At which share of Se replaced by S does the mean nearest-neighbour distance of NbMoSe4 (single layer) reach 2.436 Å, within 0.005 Å? I ran GFN1-xTB calculations in tblite to find out. The settings we could run are 0, 25, 50, 75 and 100 %. Nothing in between was computed.

At 50 % the result is 2.464 Å. Above target. To see which way to go, the next run is at 25 %, with 2.496 Å. A linear estimate gives about 72 %. The closest available setting is 75 %, with 2.450 Å. A straight line through the last two runs reaches the target at about 90 %. The nearest available setting is 100 %, which gives 2.434 Å. Close enough to the target of 2.436 Å. Done after four runs.